**Adjusting the thickness of a film with (10-10) faces to set the electron affinity of InP (wurtzite)**

We sought the thickness of a film with (10-10) faces at which InP (wurtzite) had an electron affinity of 3.2 eV, within 0.1 eV, and answered the question with HSE06@PBE in GPAW. All structures used here had first been relaxed with PBEsol. Only the settings 3.6, 7.2, 10.8 and 14.4 Å were open to calculation.

At 14.4 Å, the first calculation yielded 3.9 eV.

The first run used the extreme setting at one end of the available range, and its value was already too high. Only settings on one side of it could therefore bring the value down, and the next run used 7.2 Å, which gave 3.7 eV.

The change had been in the right direction but too small. A run further on, at 3.6 Å, gave 3.3 eV.

With this value inside the tolerance, the search was complete after three runs.

The complete record of runs, in the order in which they were made, is given in the following table.

| thickness (Å) | electron affinity (eV) |
|---|---|
| 14.4 | 3.9 |
| 7.2 | 3.7 |
| 3.6 | 3.3 |